**AlGa4In3Se8 (P3m1): finding the strain along [1-100] under uniaxial stress that gives the wanted band gap**

I wanted the strain along [1-100] under uniaxial stress at which AlGa4In3Se8 (P3m1) has a band gap of 1.11 eV, to within 0.01 eV. To find it, I ran HSE06@PBE in GPAW 26.7.0. I used structures that had already been relaxed with PBE+D3(BJ). Runs are possible at -1, 0, +1 and +2 % and at no other settings.

At −1 % the result is 1.38 eV. Since the starting setting was already an extreme one and the result was too high, I could only move in one direction. The next run, with 0 %, gives 1.30 eV. Drawing a straight line through the last two results puts the target near +2.4 %. So next is +2 %, giving 1.11 eV. That is within the tolerance, so the search ends here.